## Adjusting share of Ni replaced by Co to reach a target density in Ni4Si3Ge (Pm)

For Ni4Si3Ge (Pm), the share of Ni replaced by Co is varied until the density comes to 6.895 g/cm³ within 0.020 g/cm³, with each run calculated by PBEsol in VASP. The available settings are 0, 25, 50, 75 and 100 %, and runs at settings in between are not possible.

The search begins at 50 %, which gives 6.831 g/cm³.

As the value is below the target and the direction is not yet known, a run at 0 % follows. The result is 6.696 g/cm³.

Following a linear estimate from the last two results, the target lies near 74 %, so the next run is at 75 %. It gives 6.888 g/cm³.

With this result inside the tolerance, no further runs are needed.

The table below lists every run described above, in the order in which it was made.

| share replaced (%) | density (g/cm³) |
|---|---|
| 50 | 6.831 |
| 0 | 6.696 |
| 75 | 6.888 |